We seek, among 11 films that contain barium, a crystal whose ionisation energy equals 2.90 eV to within 0.10 eV. Each candidate is computed in turn with r2SCAN in VASP. Before the present calculations, each structure was relaxed with PBEsol.

The table below lists the band gap of each candidate, known from earlier calculations.

```
candidate,crystal structure,film,band gap (eV)
Ba9GaIn2N9(0001),–,"8 Å, In at the surface",0.91
BaS2(001),Cmcm,15.0 Å,1.15
BaCl2(001),Pnma,18.7 Å,5.68
BaZn2As2(101),I4/mmm,3.9 Å,0.88
BaLiBi(11-20),P-6m2,9.7 Å,0.40
Ba3GaN3(0001),–,"8 Å, Ga at the surface",0.87
BaSeO3(100),P2_1/m,8.9 Å,4.40
BaH2(001),Pnma,3.9 Å,2.92
Ba2PtH6(110),Cmce,5.4 Å,2.42
BaCdAsF(100),P4/nmm,13.1 Å,1.29
BaAl2Te4(100),I422,16.9 Å,2.07
```

For films that contain barium, earlier results show that a larger band gap mostly goes with a higher ionisation energy. This trend guides the choice of the next candidate.

Starting with Ba2PtH6(110) yields 3.81 eV. A smaller band gap is needed, and BaS2(001) (1.15 eV) is calculated next, returning 3.92 eV. With BaS2(001), the rule of thumb based on band gap fails, and the result moves away from the target. The search continues. Next is BaLiBi(11-20), whose band gap of 0.40 eV is smaller. Its result is 2.79 eV. From a straight line through the two latest points, the target lies near a band gap of 0.47 eV. We calculate Ba3GaN3(0001), at 0.87 eV, and obtain 2.94 eV. This crystal is the one sought, and the search ends after four runs.